LaH2 (fluorite): the volume per atom as a function of the biaxial strain in the (001) plane

The task is to determine the biaxial strain in the (001) plane that brings the volume per atom of LaH2 (fluorite) to 14.999 Å³ ± 0.010 Å³, by calculations with PBE in VASP. Runs can be performed at -1, -0.5, 0, +0.5 and +1 % and at no other settings.

At +0.5 %, the starting point, the result is 15.141 Å³. The current result is too high, and stretching a crystal usually gives it more volume. This points to 0 % as the next setting. The run there gives 15.070 Å³. By a linear estimate from the two most recent runs, the target lies at about -0.50 %. At -0.5 %, the nearest available setting, the result is 14.999 Å³. The target was 14.999 Å³. This result is within the tolerance, so no further run is needed.